## Heat capacity at 300 K across crystals of space group P3m1 that contain tellurium: searching for a target value

The question is which of 12 crystals of space group P3m1 that contain tellurium has a heat capacity at 300 K of 24.51 J/(K·mol of atoms), within 0.06 J/(K·mol of atoms). The heat capacity at 300 K is calculated with PBEsol in VASP 6.6.1, one candidate at a time.

From earlier calculations we already know the volume per atom of each candidate:

<table>
<tr><th>candidate</th><th>volume per atom (Å³)</th></tr>
<tr><td>HgZnTe2</td><td>31.2</td></tr>
<tr><td>MgZnBeTe3</td><td>27.6</td></tr>
<tr><td>MgZn2Te3</td><td>29.7</td></tr>
<tr><td>MgCdTe2</td><td>33.8</td></tr>
<tr><td>MgCd2Te2Se</td><td>31.6</td></tr>
<tr><td>ZnCdTe2</td><td>31.1</td></tr>
<tr><td>ZnHg2Te3</td><td>32.3</td></tr>
<tr><td>Zn2TeS</td><td>23.5</td></tr>
<tr><td>MgHg2Te3</td><td>34.2</td></tr>
<tr><td>MgZn2TeS2</td><td>23.2</td></tr>
<tr><td>HgCdTe2</td><td>34.5</td></tr>
<tr><td>ZnCd2Te2Se</td><td>30.1</td></tr>
</table>

A rule of thumb from earlier work on crystals of space group P3m1 that contain tellurium: where the volume per atom is larger, the heat capacity at 300 K is mostly higher. This guides the choice here.

The first candidate is ZnCdTe2, and its heat capacity at 300 K comes out at 24.32 J/(K·mol of atoms).

The result is below the target, so I moved to a crystal with a larger volume per atom, namely ZnHg2Te3 (32.3 Å³). That gives 24.45 J/(K·mol of atoms).

So this crystal is the one, found after two runs.